Using PBE+D3(BJ) in VASP 6.6.1, I look for the biaxial strain in the (11-20) plane at which Hf2TiSe6 (P-3m1) reaches a density of 6.87 g/cm³, within 0.01 g/cm³. Available settings: 0, +0.8, +1.6 and +2.4 %. Calculations at other settings are not possible.

At 0 %, the result is 7.07 g/cm³. The value so far is too high. Since stretching a crystal usually lowers its density, I moved to +0.8 %, which gives 6.97 g/cm³.

Drawing a straight line through the last two results puts the target near +1.60 %. At +1.6 %, the nearest setting, I obtain 6.87 g/cm³. This result lies within the tolerance of the target, and I stop after three runs.